## Tuning the density of TiNb3Al2C2 (P3m1) by biaxial strain in the (0001) plane

For TiNb3Al2C2 (P3m1), the aim is a density of 6.039 g/cm³ within 0.010 g/cm³, reached by varying the biaxial strain in the (0001) plane. The runs use PBEsol in VASP. Runs can be carried out at -1.2, 0, +1.2 and +2.4 %, and at no other setting.

Starting at 0 %, the calculation returns 5.944 g/cm³.

It is known that stretching a crystal usually lowers its density. As the result so far is too low, the search moves to -1.2 %, where the value is 6.040 g/cm³.

The target of 6.039 g/cm³ is thereby met within the tolerance, and the search ends after two runs.